### Which share of Sb replaced by As gives AlSb (zinc blende) the wanted mean nearest-neighbour distance

The target is a mean nearest-neighbour distance of 2.6395 Å for AlSb (zinc blende), within 0.0200 Å, and the setting to find is the share of Sb replaced by As. The runs used PBE in Quantum ESPRESSO 7.5. Runs are possible only at 0, 25, 50, 75 and 100 %.

The first setting is 75 %. The result is 2.5198 Å. This is below the target, and the direction is not yet known. A second run at 100 % gives 2.4794 Å. The linear estimate from the last two runs is about 1 %. The closest setting available is 0 %, giving 2.6951 Å. From a straight line through the last two points, the target falls at about 26 %. At 25 %, the nearest setting, the result is 2.5911 Å. No setting reaches the target of 2.6395 Å within the tolerance. The target lies between the results for 0 % and 25 %, which are neighbouring settings, but neither result is close enough. The closest is 25 %, at 2.5911 Å. A straight line between the two results reaches 2.6395 Å at about 13 %.